Our question: which of 10 films that contain molybdenum has a surface energy of 2.99 J/m², within 0.05 J/m²? We calculate the surface energy for one candidate at a time, with PBEsol in the unnamed plane-wave code. Earlier calculations give the mean nearest-neighbour distance of each candidate. They are listed below.

| candidate | crystal structure | film | mean nearest-neighbour distance (Å) |
|---|---|---|---|
| CoMo(101) | P4/mmm | 8.5 Å | 2.5011 |
| W3Mo2(010) | Fmmm | 6.7 Å | 2.6636 |
| TaW3Mo(010) | Fmm2 | 9.0 Å | 2.6922 |
| TaWMo3(010) | Cm | 6.7 Å | 2.6656 |
| NbAlMo(11-20) | P3m1 | 9.0 Å | 2.6322 |
| WMoN2(100) | Pmm2 | 12.8 Å | 2.1295 |
| TiCoMo(010) | Ima2 | 11.7 Å | 2.4385 |
| ZrMoN2(11-20) | P-6m2 | 4.5 Å | 2.0392 |
| Al3Ru4Mo(100) | I4/mmm | 8.5 Å | 2.5272 |
| W5Mo2(100) | Fmmm | 7.9 Å | 2.5685 |

Among films that contain molybdenum, a larger mean nearest-neighbour distance mostly goes with a higher surface energy. This guides our choice. Our first calculation is for WMoN2(100). It gives 2.16 J/m². To bring the value up, the next candidate has a larger mean nearest-neighbour distance: TiCoMo(010) (2.4385 Å). The result is 2.90 J/m². A linear estimate from the last two results points to a mean nearest-neighbour distance near 2.4761 Å. The closest remaining candidate is CoMo(101), with 2.5011 Å. Its result is 2.97 J/m². We have found the crystal we were looking for. The search is over.